Using PBE+D3(BJ) in SIESTA, I searched for the biaxial strain in the (0001) plane at which the minimum direct gap of BaSb2O6 (P-31m) equals 3.37 eV, within a tolerance of 0.03 eV. The crystal structures had been relaxed beforehand with PBEsol. As it stands, we can compute results at -0.8, 0, +0.8 and +1.6 % and at no other settings.

The starting point was 0 %, where the result was 3.23 eV.

Since the value was too low and the direction was not yet known, I made a second run at +0.8 %, obtaining 3.05 eV.

Drawing a straight line through the last two results, one arrives at about -0.62 %. The closest setting available is -0.8 %, and it gave 3.39 eV.

As this is within the tolerance, no further runs were needed. The search took three runs in total.